**Finding a crystal with a chosen formation energy among crystals that contain aluminium**

Calculations with r2SCAN-L in VASP are used to find, among 10 crystals that contain aluminium, one whose formation energy is -0.3850 eV/atom within 0.0400 eV/atom. Candidates are taken one at a time. Values of the mean nearest-neighbour distance for all candidates, obtained in earlier calculations, are collected in the table below.

```
candidate   structure  mean nearest-neighbour distance (Å)
Al3RhIr2       P4/mmm                                 2.59
Al2InAs3         P3m1                                 2.48
AlCu3          I4/mmm                                 2.57
AlP         rock salt                                 2.52
Zn2AlAgS4       I-42m                                 2.31
Al2Cu          I4/mmm                                 2.62
Na2AlBSe4         I-4                                 2.33
Hf2AlN       P6_3/mmc                                 2.41
TiAl3      Cu3Au type                                 2.78
KAlC2O6           R-3                                 1.49
```

For crystals that contain aluminium, previous results indicate that the mean nearest-neighbour distance and the formation energy tend to rise together, a larger mean nearest-neighbour distance mostly accompanying a higher formation energy. The next candidate is chosen with this in mind.

1. First, Al2InAs3 is calculated, giving a formation energy of -0.4922 eV/atom.
2. Since the result falls short of the target, AlCu3 is chosen next for its larger mean nearest-neighbour distance of 2.57 Å. Its value is -0.1781 eV/atom.
3. Joining the last two results by a straight line gives a mean nearest-neighbour distance of about 2.51 Å for the target. AlP, with 2.52 Å, is the closest of those remaining and gives -0.3670 eV/atom.

Being within the tolerance, this crystal satisfies the search, and no further candidates are examined.